For HgSO4 (F-43m), we search for the pressure that brings the band gap to 2.28 eV. A result within 0.05 eV counts as a match. The method is TPSS, and the program is VASP 6.6.1. The relaxation of the structures was done beforehand, with PBE. Only the following settings are possible for the runs: 0, 2, 4, 6 and 8 GPa.

At 0 GPa, the first run gives 1.69 eV. The search started at one end of the range, and the result was too low. That leaves only the settings on one side. I chose 2 GPa for the next run. The result was 2.00 eV. A linear estimate from the last two runs gives about 3.8 GPa. The closest setting we have is 4 GPa. The run there gives 2.25 eV. So the target of 2.28 eV is met within the tolerance. It took three runs.